### The pressure at which Co2NiIr (P4/mmm) reaches the target net spin moment per atom

For Co2NiIr (P4/mmm), the net spin moment per atom is to be brought to 1.050 μB, within 0.006 μB, by varying the pressure. Calculations with PBEsol in Quantum ESPRESSO 7.5 supply the values. Prior to the calculations, each structure was relaxed using PBE. Calculations are available only at 0, 4, 8, 12 and 16 GPa.

Run one is made at 0 GPa and gives 1.079 μB. A value too high at the extreme setting leaves settings on one side only. Of these, 8 GPa comes next. Its result is 1.023 μB.

A straight line through the last two runs reaches the target at about 4.1 GPa. The nearest available setting is 4 GPa, which gives 1.051 μB. With the target at 1.050 μB, the result falls within the tolerance. The search therefore stops.